The task is to find the biaxial strain in the (010) plane at which MnSnBi (Fmmm) has a mean nearest-neighbour distance of 2.875 Å, within 0.002 Å. The calculations are carried out with PBE in VASP 6.6.1. The runs are restricted to -2.25, -1.5, -0.75 and 0 %, and no other settings can be used.

The first calculation is made at 0 % and gives 2.907 Å. Our value is too high. It is known that stretching a crystal usually moves its atoms apart, so the search continues with -0.75 %. This gives 2.896 Å. From a straight line through the two most recent points, the target lies near -2.18 %. At -2.25 %, the nearest available setting, the result is 2.876 Å. That is within the tolerance, so the search finishes after three runs.